We want to find the biaxial strain in the (001) plane at which RbHO (Cmcm) has an in-plane stress of 0.477 GPa, to within 0.050 GPa. The calculations are done with PBE in VASP. In this protocol, the allowed settings are fixed to -2, -1, +1 and +2 %. Intermediate settings cannot be run.

The starting point is -2 %, with a result of -0.554 GPa. Known from physics: more stretching needs more tensile stress. With the current value too low, the search moves to +1 % and obtains 0.237 GPa. Drawing a straight line through the last two results, we expect the target near +1.9 %. The closest setting we can use is +2 %. It gives 0.446 GPa. The result is within the tolerance, which completes the search. In total we made three runs.